Here we search for the biaxial strain in the (001) plane that gives TiNbSi2 (Cmmm) a Fermi velocity of 4.169 ×10⁵ m/s, within 0.020 ×10⁵ m/s, using PBE in CP2K. Keep in mind that runs can be done at -2.4, -1.2, 0, +1.2 and +2.4 % and nowhere in between.

The first run, at 0 %, gives 4.218 ×10⁵ m/s. Too high. To learn which way to move, we run a second time at -2.4 % and get 4.319 ×10⁵ m/s. From the last two runs, a linear estimate puts the target at about +1.2 %. At +1.2 %, the nearest available setting, the result is 4.134 ×10⁵ m/s. No setting hits the target. The neighbours 0 % and +1.2 % give results on either side of 4.169 ×10⁵ m/s, but neither is within the tolerance. The closer one is +1.2 %, with 4.134 ×10⁵ m/s. A straight line between the two reaches 4.169 ×10⁵ m/s at about +0.7 %.